**The density of YAlO3 (R32) as a function of pressure**

The question is which pressure gives YAlO3 (R32) a density of 4.858 g/cm³, within 0.010 g/cm³. Runs at several settings with PBEsol in the unnamed plane-wave code answer it. For reference, the available settings are 0, 2, 4, 6 and 8 GPa, and no others.

At 0 GPa, the first calculation yields 4.811 g/cm³. So far the result is too low, and pressure raises the density. The search therefore continues with 2 GPa, and the value becomes 4.864 g/cm³. That is close enough to the target of 4.858 g/cm³, and the search stops here.